**Selecting among crystals of space group P3m1 a crystal with a prescribed effective electron mass**

From 10 crystals of space group P3m1, a crystal is to be identified whose effective electron mass is 0.37 mₑ, within 0.01 mₑ. The effective electron mass is obtained one candidate at a time from r2SCAN calculations in the unnamed plane-wave code.

The table below lists the band gap of each candidate, as obtained in earlier calculations.

```
candidate    band gap (eV)
ScIn5N6                0.6
ZnCd3Hg2Te6            0.5
Zn2Cd2Te3Se            0.7
Mg2Cd2TeSe3            1.5
Zn2CdTe3               1.3
SiSnC2                 2.0
YSc4BN6                1.1
Zn2CdO3                0.4
MgCd3Te2Se2            1.0
Ga5In3N8               0.7
```

Earlier results for crystals of space group P3m1 show that those with a larger band gap mostly have a larger effective electron mass. This guides the choice of candidates.

Starting with Zn2CdO3, the calculated effective electron mass is 0.12 mₑ.

To raise the result, the search moves to a larger band gap: Mg2Cd2TeSe3, with 1.5 eV, gives 0.16 mₑ.

The result lies below the target. The next choice is therefore SiSnC2, whose band gap of 2.0 eV is larger. Its result is 0.40 mₑ.

Since the required band gap should lie between 1.5 eV and 2.0 eV, as the results and the guiding rule indicate, and since no untried candidate has a band gap in that interval, the search closes without a result. The closest value found was SiSnC2's, 0.40 mₑ.